Calculations with PBE in Quantum ESPRESSO are used to find the strain along [0001] under uniaxial stress at which ZrHfN2 (P-6m2) has a density of 10.107 g/cm³, within 0.010 g/cm³. Only the settings 0, +1.2, +2.4 and +3.6 % are supported for runs.

Starting at 0 %, the run returns 10.334 g/cm³. It is known that stretching a crystal usually lowers its density. As the value so far is too high, +2.4 % is the appropriate next setting. It yields 10.176 g/cm³. The last two runs define a straight line that meets the target at about +3.4 %. The nearest possible setting, +3.6 %, yields 10.101 g/cm³. This is within the tolerance of the target, and the search ends after three runs.